Protocol: selecting one of the crystals of two elements by its density

The question is which of 11 crystals of two elements has a density of 6.75 g/cm³, within 0.40 g/cm³. I calculate the density for one candidate at a time with PW91 in Quantum ESPRESSO.

The mean atomic mass is already known for each candidate:

| candidate | mean atomic mass (u) |
|---|---|
| AlPt (P2_13) | 111 |
| NbP (NiAs type) | 62 |
| YN (rock salt) | 51 |
| InRu (CsCl type) | 108 |
| Nb3Sb (Pm-3n) | 100 |
| TaAs (P-62m) | 128 |
| SiC (NiAs type) | 20 |
| AlP (zinc blende) | 29 |
| Lu2O3 (P-3m1) | 80 |
| RuOs (P-3m1) | 146 |
| BN (zinc blende) | 12 |

Earlier results for crystals of two elements show that those with a higher mean atomic mass mostly have a higher density. I use this to guide the choice of the next candidate.

For the first candidate, BN, the result is 3.46 g/cm³. Too low. The next candidate has a higher mean atomic mass: YN (51 u). The result is 5.80 g/cm³. From a straight line through the previous two points, I expect the target at a mean atomic mass of roughly 67 u. I calculate NbP (62 u), the nearest one left, and obtain 6.32 g/cm³. I estimate with a straight line through the last two results that the target lies at a mean atomic mass of about 71 u. The nearest remaining candidate, Lu2O3 (80 u), gives 10.63 g/cm³. Outcome: no crystal found. The window for the mean atomic mass set by the results and the search rule runs from 62 u to 80 u, and I have no untried candidate inside it. Closest result: NbP, 6.32 g/cm³.